Which of 8 molybdenum-doped crystals that contain selenium has a substitution energy of -0.391 eV, within 0.007 eV? To answer this, PBE+D3(BJ) calculations are run in VASP 6.6.1 on one candidate after another. The distance to the site's neighbours of each candidate, known from earlier calculations, is listed in the table below.

```
candidate  crystal structure                      defect  mean distance to neighbours (Å)
NbWSe3S                 P3m1  Mo-doped, cell of 24 atoms                           2.5400
NbWSeS3                 P3m1  Mo-doped, cell of 24 atoms                           2.4719
NbWTe2Se2               P3m1  Mo-doped, cell of 24 atoms                           2.6407
WSeS                   P-6m2  Mo-doped, cell of 24 atoms                           2.4203
NbWSe2S2               P-6m2  Mo-doped, cell of 24 atoms                           2.4359
WSnSe2S2                P3m1  Mo-doped, cell of 24 atoms                           2.5237
NbWSe4                 P-6m2  Mo-doped, cell of 24 atoms                           2.5460
TaWSe4                 P-6m2  Mo-doped, cell of 24 atoms                           2.5474
```

Earlier results for molybdenum-doped crystals that contain selenium indicate that a larger distance to the site's neighbours mostly goes together with a lower substitution energy. The choice of candidates was based on this.

As a starting point, Mo-doped NbWSe2S2 is calculated, giving a substitution energy of -0.210 eV. This is too high, so a crystal with a larger distance to the site's neighbours is tried next: Mo-doped NbWSeS3, whose distance to the site's neighbours is 2.4719 Å. It gives 0.364 eV. The calculation for Mo-doped NbWSeS3 departs from the expected trend and moves away from the target. This indicates that other factors besides the distance to the site's neighbours play a part. The search continues with the remaining candidates. Since the result lies above the target, the next candidate should have a larger distance to the site's neighbours. This is Mo-doped TaWSe4, with 2.5474 Å, and its calculation gives -0.387 eV. Since this lies within the tolerance, the crystal in question is the one sought, and the search stops after three runs.